At what biaxial strain in the (001) plane does the density of ZrInCuBi (P4/nmm) come to 9.37 g/cm³, within 0.02 g/cm³? Calculations with MACE-MPA-0 in MACE answer this. The available settings are limited to -2, -1, 0, +1 and +2 %.

The first calculation is done at 0 %. It comes out at 9.21 g/cm³. Our current value is too low, and stretching a crystal usually lowers its density. The search therefore moves to -1 %, which gives 9.30 g/cm³. Drawing a straight line through the last two results, we expect the target near -1.8 %. We take the closest available setting, -2 %, and get 9.38 g/cm³. That is within the tolerance, so the search ends here.